For WO3 (ReO3 type), the share of W replaced by Mo was sought at which the volume per atom equals 13.780 Å³, within 0.008 Å³. The answer was obtained from PET-OMAD-S calculations in UPET 0.3.1. No runs can be made at settings other than 0, 33.3, 66.7 and 100 %.

The first run, at 100 %, gave 13.621 Å³. Since the first run already used an extreme setting and its value came out too low, the search could only continue in one direction. The next run was made at 66.7 %, which gave 13.682 Å³. A straight line through the last two results gives about 13 % for the target. The nearest available setting is 0 %, which gave 13.783 Å³. The target of 13.780 Å³ is met within the tolerance, so no further runs were needed.